**Selection by band gap from crystals that contain barium**

The search covers 9 crystals that contain barium. Band gap is calculated successively with GLLB-SC in GPAW until a value within 0.100 eV of 4.405 eV is found. Crystal structures were relaxed with PBE before these calculations.

The candidates and their known mean atomic mass:

```
candidate            mean atomic mass (u)
Ba2SrZr2SnO9 (P3m1)                    54
Ba2SeS (P4/mmm)                        96
BaAg2SnS4 (I222)                       75
BaSr3F8 (Pm-3m)                        46
BaSrZr2O6 (P4/mmm)                     50
BaO2 (I4/mmm)                          56
BaZnO2 (P3_121)                        59
Ba2Hf2SO5 (Pmmm)                       74
BaHfO2F2 (R3m)                         64
```

The choice of the next candidate follows a trend seen in earlier results for crystals that contain barium: a higher mean atomic mass mostly comes with a smaller band gap.

The first candidate is BaHfO2F2. Its band gap is 7.659 eV. Since the value is above the target, BaAg2SnS4 is chosen for its higher mean atomic mass (75 u). Result: 1.451 eV. Linear estimate from the last two results: mean atomic mass ≈ 70 u. Nearest remaining candidate: Ba2Hf2SO5 (74 u), result 4.344 eV. This crystal fits the search, which ends after three runs.